I searched for the pressure that gives SrZr2PbO6 (Pmm2) a lattice parameter b of 8.27 Å, accepting a deviation of 0.01 Å. All runs used MACE-MPA-0 with MACE. It should be said that the calculations are restricted to 0, 2.5, 5 and 7.5 GPa.

At 2.5 GPa, the calculation gives 8.35 Å. Because pressure usually shortens the lattice parameters, and the current value is too high, the appropriate next step is 5 GPa. The run there gives 8.31 Å. A straight line through the last two runs reaches the target at about 7.5 GPa. The nearest available setting is 7.5 GPa, which gave 8.27 Å. That is close enough to the target of 8.27 Å, and the search concludes after three runs.